# The strain along [010] under uniaxial stress that gives Nb2VNi (Ama2) a chosen density

At what strain along [010] under uniaxial stress does the density of Nb2VNi (Ama2) come to 8.219 g/cm³, within a tolerance of 0.004 g/cm³? Calculations with HSE06 in the unnamed code are used to find out. For this question the available runs cover -1.6, -0.8, 0, +0.8 and +1.6 % only.

The first run, at −0.8 %, gives 8.264 g/cm³. The value so far is too high, and since stretching a crystal usually lowers its density, the next setting to try is +0.8 %, which gives 8.220 g/cm³. The result lies within the allowed deviation from the target, so the search ends after two runs.